### Search among crystals of space group Pbam for a target maximum zone-centre phonon frequency without LO shift

This search runs through 8 crystals of space group Pbam one at a time, calculating the maximum zone-centre phonon frequency without LO shift with PBE in the unnamed plane-wave code, until one gives 734 cm⁻¹ within 10 cm⁻¹. From earlier calculations, the mean nearest-neighbour distance is known for each candidate. The values are:

| candidate | mean nearest-neighbour distance (Å) |
|---|---|
| Ca2SnO4 | 2.179 |
| Nb2S5 | 2.293 |
| Nb2Pd3Te8 | 2.669 |
| Cd2SiO4 | 1.958 |
| Cd2SnO4 | 2.157 |
| HfCd2O4 | 2.147 |
| TiCd2O4 | 2.070 |
| Nb2Pd3S8 | 2.372 |

Previous results on crystals of space group Pbam indicate that the maximum zone-centre phonon frequency without LO shift is mostly lower when the mean nearest-neighbour distance is larger. This trend directs the search. For TiCd2O4, the first candidate, the maximum zone-centre phonon frequency without LO shift is 621 cm⁻¹. This is too low, so the next candidate has a smaller mean nearest-neighbour distance: Cd2SiO4, with 1.958 Å. It gives 734 cm⁻¹. With this result inside the tolerance, the crystal is identified and the search is complete after two runs.